The biaxial strain in the (001) plane that gives MgZnF4 (P-42_1m) a chosen volume per atom

The aim is to find the biaxial strain in the (001) plane at which the volume per atom of MgZnF4 (P-42_1m) reaches 11.923 Å³, within 0.020 Å³. Calculations with PBE in GPAW 26.7.0 answer this. Calculations could be carried out at -1, 0, +1 and +2 % and at no other settings.

The first run, at 0 %, gives 11.770 Å³. The result so far is too low. It is known that stretching a crystal usually gives it more volume. The next run therefore uses +1 %. It gives 11.914 Å³. The result is within the tolerance. No further runs are needed.